Finding the pressure that gives CoW2B2 (Immm) a chosen lattice parameter c

This example asks at which pressure the lattice parameter c of CoW2B2 (Immm) equals 7.057 Å, to within 0.003 Å. We answer it by calculations in UPET with PET-MAD-S 1.6. Calculations are available only at the following settings: 0, 2, 4 and 6 GPa.

We start at 0 GPa and obtain 7.076 Å.

The value so far is too high. Since pressure usually shortens the lattice parameters, the next setting should lie on the side this indicates, so we try 2 GPa. It gives 7.058 Å. That is close enough to 7.057 Å, and the search stops after two runs.